Exercise: choosing among crystals that contain bromine by electronic permittivity

Find, among 8 crystals that contain bromine, one with an electronic permittivity of 3.385 within 0.040. Each candidate is calculated in turn with PBEsol in VASP 6.6.1.

Below, minimum direct gap for each candidate, taken from earlier calculations.

```
candidate    structure  minimum direct gap (eV)
LiCuIBr           P3m1                    1.736
Rb3BrCl2         P-3m1                    4.425
KTlBr2           P-3m1                    3.059
Cs2SnBr4Cl2     I4/mmm                    1.437
Cs3I2Br         P4/mmm                    3.851
CsAu2Br3          Cmcm                    1.427
Sr2BBrN2          R-3m                    2.902
KBa2BrO6         Fm-3m                    1.563
```

Earlier results for crystals that contain bromine show minimum direct gap and electronic permittivity mostly moving in opposite directions: a larger minimum direct gap, a lower electronic permittivity. The next candidate is chosen accordingly.

The first candidate is LiCuIBr, with an electronic permittivity of 4.455. To bring the value down, we choose a larger minimum direct gap. Cs3I2Br has 3.851 eV and gives 3.402. This crystal meets the tolerance and ends the search.